### Tuning the Fermi velocity of ZnNi (P4/mmm) by biaxial strain in the (001) plane

Target: a Fermi velocity of 7.139 ×10⁵ m/s (within 0.070 ×10⁵ m/s) for ZnNi (P4/mmm). The biaxial strain in the (001) plane is varied and each setting is calculated with r2SCAN in Quantum ESPRESSO. All crystal structures are those relaxed with PBE before the present runs. Calculations are available only at 0, +1, +2 and +3 %.

Starting at +1 %, the run gives 7.685 ×10⁵ m/s.

This is too high, and one run does not show which way to go, so a second run is made at +3 %. It gives 6.372 ×10⁵ m/s.

A linear estimate through the last two points gives about +1.8 %, so the next run is at +2 %. It yields 7.134 ×10⁵ m/s.

The result meets the target of 7.139 ×10⁵ m/s within the tolerance. The search is complete.